At what biaxial strain in the (0001) plane does the density of AlB2 (P6/mmm) come to 3.243 g/cm³, within 0.010 g/cm³? To answer this, we carried out PBE calculations with CP2K. Only the settings -4.5, -3, -1.5 and 0 % are accessible in these calculations.

A first run at 0 % gives 3.145 g/cm³.

At this point the value is too low. It is known that stretching a crystal usually lowers its density. Following this, we chose -3 %, which gives 3.321 g/cm³.

A straight line through the last two runs reaches the target at about -1.7 %. The nearest available setting is -1.5 %, which gives 3.238 g/cm³.

This is within the tolerance, so the search is complete.